Matching a wanted band gap within crystals of four elements

Among 10 crystals of four elements, we seek one whose band gap equals 1.5 eV within 0.1 eV, evaluating the candidates one after another with PBE in VASP 6.6.1. The candidates and their mean nearest-neighbour distances, known from earlier calculations, are listed below.

```
candidate   structure  mean nearest-neighbour distance (Å)
Na2Bi2SO3        Imm2                               2.3609
Zr2SiGeO8       I-4m2                               1.7767
CaFe2AsP         I4mm                               2.3970
CoNi2PtSi4     P2_1/m                               2.3150
CoPtW2P2       Pmn2_1                               2.2529
Mg2GeSn2O8       C2/m                               1.9823
Hf2SiGeO8        C222                               1.8781
K2NbSbO6       P4/mmm                               2.1735
Ce4ZnCu2Au       Pmmm                               2.9748
Au3Bi2PS6       P-3m1                               2.7035
```

Since earlier results for crystals of four elements show a larger mean nearest-neighbour distance mostly accompanying a smaller band gap, the search among them relied on this tendency.

1. Starting with Au3Bi2PS6, the calculated band gap is 0.0 eV.
2. This is too low, so a crystal with a smaller mean nearest-neighbour distance comes next: Na2Bi2SO3, whose mean nearest-neighbour distance is 2.3609 Å. It gives 1.6 eV.

This is the crystal that was sought, and the search ends here.